## Searching crystals that contain copper for a target transverse speed of sound

Target: a transverse speed of sound of 1.5 km/s ± 0.1 km/s, sought among 13 crystals that contain copper. Each candidate is a separate SevenNet-l3i5 calculation in SevenNet 0.13.0.

The table below lists the volume per atom of each candidate, taken from earlier calculations.

```
candidate,volume per atom (Å³)
In5CuSe8 (F-43m),26.480
Cu2HgSiTeSeS2 (Cm),22.840
ScInCu2O4 (P-3m1),13.611
YTaCu8Ag2 (R3m),14.334
Na2CuO2 (I4/mmm),14.456
Cu2GeSe3 (Cm),22.422
CuAu3Sn4 (C2/m),22.707
TiFeCu2Se4 (I-42m),22.350
HfGa2Cu2SnO8 (Imm2),11.945
Ni5CuRu (P-6m2),11.486
CoCu2 (I4/mmm),11.607
CoNi3Cu8 (Pm-3m),13.612
ScIn2Cu3O6 (C2/m),13.809
```

Among crystals that contain copper, a larger volume per atom has mostly gone with a lower transverse speed of sound in earlier results. The search used this as a guide.

Starting with HfGa2Cu2SnO8, the calculated transverse speed of sound is 2.0 km/s.

The value is above the target, so Na2CuO2 is chosen for its larger volume per atom of 14.456 Å³. Its result is 2.6 km/s.

Against expectation, Na2CuO2 took the result away from the target. Clearly more than volume per atom is involved. The search proceeds with the remaining candidates. With the result too high, the next choice is CuAu3Sn4, which has a larger volume per atom (22.707 Å³). The calculation gives 1.2 km/s.

Taking the last two results as points on a straight line places the target at a volume per atom near 20.939 Å³. With 22.350 Å³, TiFeCu2Se4 is the nearest remaining candidate. It gives 1.5 km/s.

As this is close enough to the target of 1.5 km/s, no further crystals were examined.